The question is at which biaxial strain in the (001) plane the mean nearest-neighbour distance of CsSnBr3 (cubic perovskite) reaches 3.1301 Å, within 0.0010 Å. Calculations with PBEsol in VASP answer it. The available runs are limited to 0, +0.8, +1.6 and +2.4 %.

A first run is made at +2.4 %. The result is 3.1585 Å.

The next run uses +1.6 % and gives 3.1491 Å. This choice follows from the last result, which was too high, and from the fact that stretching a crystal usually moves its atoms apart.

A linear estimate from the last two runs puts the target near -0.02 %. The closest available setting is 0 %, which gives 3.1307 Å.

With this, the target is reached. Three runs were needed in total.

The following table gives every run in this section, in the order in which it was carried out.

| strain (%) | mean nearest-neighbour distance (Å) |
|---|---|
| 2.4 | 3.1585 |
| 1.6 | 3.1491 |
| 0 | 3.1307 |